The question here is at which biaxial strain in the (0001) plane the volume per atom of BiTeCl (P6_3mc) reaches 32.7 Å³, to within 0.1 Å³. We answer it with PBE+D3(BJ) calculations in VASP 6.6.1. The available settings are 0, +1.5, +3 and +4.5 %. Any answer therefore has to be one of these values.

A first run at 0 % returns 32.4 Å³. The result so far is too low. Since stretching a crystal usually gives it more volume, the next setting should lie on the side that corrects this, so we ran +3 %, which gave 33.0 Å³.

A linear estimate from the last two runs puts the target at roughly +1.5 %. The nearest setting available is +1.5 %, and the run there yields 32.8 Å³. That is close enough to the target of 32.7 Å³, and no further runs were needed. In total the search took three runs.